Among 12 crystals of space group Pm-3m, we search for one with a volume per atom of 20.423 Å³, within 0.700 Å³, calculating each candidate in turn with r2SCAN+rVV10 in VASP.

The search can draw on the mean atomic mass, known for all candidates and listed below.

| candidate | mean atomic mass (u) |
|---|---|
| LuB6 | 34.3 |
| Ca3AsP | 45.2 |
| Na8S3O | 24.7 |
| Sc3PbB | 70.6 |
| LaC6 | 30.1 |
| P | 31.0 |
| LaRh3B | 91.7 |
| LaB6 | 29.1 |
| Se | 79.0 |
| LaGa6 | 79.6 |
| Sn3PbSe4 | 109.9 |
| K3AuO | 66.1 |

In earlier results for crystals of space group Pm-3m, candidates whose mean atomic mass is higher mostly have a volume per atom that is larger. This guides which one the search tries.

Se goes first, with a volume per atom of 22.020 Å³.

Since the value lies above the target, we choose Sc3PbB for its lower mean atomic mass, 70.6 u. Its result is 20.367 Å³.

That matches the target of 20.423 Å³, and the search ends after two runs.